## VGeSnC (R3m): pressure required for a given lattice parameter c

Task: find the pressure that brings the lattice parameter c of VGeSnC (R3m) to 24.62 Å (tolerance 0.03 Å). Method: LDA, program: SIESTA 5.4.2. Runs can be carried out at 0, 2, 4 and 8 GPa and at no other setting.

The search begins at 8 GPa, where the value is 24.17 Å.

With the value too low, the next setting is chosen on the side indicated by physics: pressure usually shortens the lattice parameters. This gives 2 GPa, with the result 24.62 Å. The deviation from the target 24.62 Å is within the tolerance. The search ends here.